Goal: a volume per atom of 28.2 Å³ ± 0.1 Å³ for Cd4As2S (P3m1), by varying the biaxial strain in the (0001) plane. Calculations: PBEsol, VASP. Runs are possible only at -3, -2, -1 and 0 %.

Start at 0 %, which gives 28.6 Å³. Because stretching a crystal usually gives it more volume, a value that is too high calls for -1 %. Result: 28.2 Å³. This lies within the tolerance. Done after two runs.